# Finding the shear strain between [001] and [110] that gives NiSi2 (fluorite) the wanted Fermi velocity

Here the target is a Fermi velocity of 6.49 ×10⁵ m/s for NiSi2 (fluorite), within 0.02 ×10⁵ m/s, and the quantity we vary is the shear strain between [001] and [110]. Calculations are done with PBEsol in the unnamed code. Keep in mind that calculations are available only at 0, +1.5, +3 and +4.5 %, so the answer has to be one of these settings.

A first run at 0 % gives 6.58 ×10⁵ m/s. Result of the first run, at an extreme setting: too high. Settings on one side are therefore excluded, and +3 % is run next. It gives 6.36 ×10⁵ m/s. Drawing a straight line through the last two results, we expect the target at about +1.2 %. The nearest setting we can use is +1.5 %, and it gives 6.49 ×10⁵ m/s. This is within the tolerance, so the search stops here.